The biaxial strain in the (0001) plane at which Cr7W6 (R-3m) reaches a target density

At which biaxial strain in the (0001) plane does the density of Cr7W6 (R-3m) reach 13.495 g/cm³, within 0.020 g/cm³? PET-OMat-S calculations in UPET 0.3.1 answer this. Only -1.5, -0.75, 0, +0.75 and +1.5 % are available as settings for the runs.

The search begins at 0 %, which gives 13.605 g/cm³. We know that stretching a crystal usually lowers its density. With the current value too high, this points to +1.5 %, which yields 13.394 g/cm³. Through the last two results, a straight line hits the target near +0.78 %. At +0.75 %, the nearest setting we can use, we get 13.499 g/cm³. That is close enough to the target 13.495 g/cm³, and the search ends. It takes three runs in total.